The search covers 12 crystals that contain niobium. Goal: a minimum direct gap of 2.488 eV, within 0.100 eV. Each candidate is run separately with revPBE in SIESTA 5.4.2. For each candidate, earlier calculations have already given the formation energy:

| candidate | structure | formation energy (eV/atom) |
|---|---|---|
| YNbO4 | P2/c | -3.09 |
| KNbO3 | cubic perovskite | -2.43 |
| LiNbO3 | R-3 | -2.50 |
| KNbO3 | Amm2 | -2.45 |
| LiNbO3 | R-3c | -2.47 |
| Nb3N5 | Cmcm | -0.99 |
| Li2TaNbO6 | R3 | -2.58 |
| Li2NbVO6 | R3 | -2.37 |
| Ta3NbO10 | Pm | -2.77 |
| NaLiTaNbO6 | R3 | -2.54 |
| Li2NbSbO6 | R3 | -1.92 |
| TaNbN2 | Imm2 | -1.21 |

The choice rests on earlier results for crystals that contain niobium. There, the minimum direct gap is mostly smaller where the formation energy is higher.

First up: Li2TaNbO6. Result: 3.433 eV.

To bring the value down, the next candidate has a higher formation energy: Li2NbSbO6 (-1.92 eV/atom). It returns 2.562 eV.

With this result, the crystal sought is identified.